A scan over the biaxial strain in the (0001) plane to reach a wanted density for In2TeC (R3m)

We want to find the biaxial strain in the (0001) plane that brings the density of In2TeC (R3m) to 6.49 g/cm³, give or take 0.02 g/cm³, using PBEsol in VASP 6.6.1. Runs can be done at -2, -1, 0, +1 and +2 %, but not at any setting in between or beyond.

The first run, at 0 %, gives 6.29 g/cm³. The value we have is too low, and we know that stretching a crystal usually lowers its density. That points us to -2 %. This run gives 6.48 g/cm³. This lies within the tolerance, and we stop here after two runs.